**Adjusting the biaxial strain in the (11-20) plane to obtain a chosen mean nearest-neighbour distance for MgO (wurtzite)**

At which biaxial strain in the (11-20) plane does the mean nearest-neighbour distance of MgO (wurtzite) come to 1.9711 Å, within 0.0020 Å? This is determined here by calculations with SCAN, carried out in VASP. Only the settings -3, -1.5, 0, +1.5 and +3 % were available for the runs.

The search begins at 0 %, with a result of 1.9631 Å.
At this point the result is too low. It is known that stretching a crystal usually moves its atoms apart. This points the search toward +3 %, where the value is 1.9793 Å.
A straight line through the last two runs reaches the target at about +1.5 %. The nearest available setting is +1.5 %, which gives 1.9705 Å.
Since this falls within the tolerance, the search is finished.